This brief seeks the strain along [11-20] under uniaxial stress that brings the volume per atom of Si7C (P3m1) to 17.53 Å³ within 0.02 Å³, using PET-MAD-S 1.6 in UPET. No settings other than -1.6, -0.8, 0, +0.8 and +1.6 % are available for calculation.

The first run, at 0 %, gives 17.59 Å³.

Current value: too high. As stretching a crystal usually gives it more volume, the search turns to -0.8 %, which returns 17.52 Å³. That meets the target of 17.53 Å³ within the tolerance, and the search stops after two runs.